Calculations with MACE-MPA-0 in MACE are run on one candidate at a time to find which of 14 crystals of four elements has a bulk modulus of 391 GPa, within 10 GPa.

The table below shows the volume per atom of every candidate, as known from earlier calculations.

```
candidate,structure,volume per atom (Å³)
CrFeNiPt,Pmm2,12.86
NaLiMn2S4,Pm,21.91
Cr2Mo2CN3,P-6m2,9.31
Pt3Ir5WMo7,Pm,15.01
LaZn2SbO6,R-3,13.98
GaIn4Sb2As3,Cm,30.99
Al4Sb2AsP,R3m,25.52
Ba2La2CuO6,I4/mmm,17.32
Ga2In3Sb4As,R3m,32.37
TiIr3Ru3Mo,P4mm,14.56
Li2TaSbO6,P4/m,11.62
LuCoCuP2,I-4m2,13.85
AlIn2B3N6,Cm,11.17
Li2TaSbO6,R3,10.84
```

Since earlier results for crystals of four elements show that those with a larger volume per atom mostly have a lower bulk modulus, the volume per atom served as a guide in choosing the next candidate. The search begins with CrFeNiPt, and the calculation gives 169 GPa. To bring the value up, the search turns to Cr2Mo2CN3, which has a smaller volume per atom of 9.31 Å³. Its result is 388 GPa. With this the search ended, since this crystal meets the target of 391 GPa, after two runs in total.